This example shows how to search for the biaxial strain in the (001) plane that brings the net spin moment per atom of TaCrN2 (P4/mmm) to 0.57 μB, within 0.01 μB. Each run is a PBEsol calculation in VASP 6.6.1. Each calculation has to use one of the settings listed here: 0, +1.5, +3 and +4.5 %.

A first run at +1.5 % returns 0.60 μB. That is too high, and a single run cannot tell us which way to go, so we make a second run at +4.5 %. It gives 0.66 μB. Using a linear estimate based on the last two runs, the target should lie at about 0.0 %. We try 0 %, the nearest available setting, which gives 0.57 μB. This is within the tolerance, so the search ends here.